For InF3 (R-3c), the pressure is sought at which its band gap comes to 4.140 eV, within 0.007 eV, by means of LDA calculations performed with GPAW. The geometries were not relaxed anew here, but taken from an earlier relaxation with r2SCAN. Calculations are available only at 0, 4, 8 and 12 GPa, so the answer can be given only in terms of these settings.

A first calculation at 0 GPa gives a value of 3.997 eV. With the first run at one end of the range producing a value that was too low, only settings lying on one side were left to examine. Of these, 4 GPa came next, and the result was 4.045 eV. A linear estimate from the two latest runs gives about 11.9 GPa for the target, and the nearest available setting, 12 GPa, produces 4.142 eV. Since this agrees with the target of 4.140 eV within the tolerance, no further runs are needed.